Finding the isotropic strain that gives AlRu (CsCl type) a chosen pressure

The question here is at which isotropic strain the pressure of AlRu (CsCl type) reaches -16.3 GPa, within 0.6 GPa. We answer it with r2SCAN calculations in the unnamed code. The list of possible settings is short: +0.5, +1, +1.5, +2, +2.5 and +3 %. Nothing outside that list can be run.

The first run is at +2.5 %, and it gives -13.9 GPa.

The value so far is too high. We know that compressing the lattice raises the pressure, so the next setting should be on the side this points to. That is +3 %, and it gives -16.1 GPa.

That falls within the tolerance, so we are done.